The goal is the biaxial strain in the (001) plane that brings the volume per atom of Zn2TeS (P-4m2) to 22.725 Å³, within 0.030 Å³. We calculate with PET-OMAD-S in UPET 0.3.1. For this question, the data set offers runs at -3, -2, -1 and 0 % and nowhere else.

The search begins at -2 %, which gives 22.962 Å³. Because the value is too high and stretching a crystal usually gives it more volume, the search chooses -3 % next. That run returns 22.742 Å³. The target, 22.725 Å³, is reached within the tolerance, and the search stops.